Dependence of the mean nearest-neighbour distance of In2CdO4 (spinel) on biaxial strain in the (110) plane

For In2CdO4 (spinel), the biaxial strain in the (110) plane yielding a mean nearest-neighbour distance of 2.21 Å to within 0.01 Å is sought. RPBE calculations with SIESTA are used for this purpose. Runs could be performed at -3, -2, -1 and 0 % only.

At 0 %, a value of 2.25 Å is obtained. Because stretching a crystal usually moves its atoms apart and the current value was too high, -2 % was chosen for the next run, giving 2.23 Å. The change was in the correct direction yet insufficient. A run further along, at -3 %, yields 2.21 Å. The target of 2.21 Å is thus met at -3 %, with 2.21 Å, after three runs.

All runs described above are listed in the table below in the order in which they were performed.

| strain (%) | mean nearest-neighbour distance (Å) |
|---|---|
| 0 | 2.25 |
| -2 | 2.23 |
| -3 | 2.21 |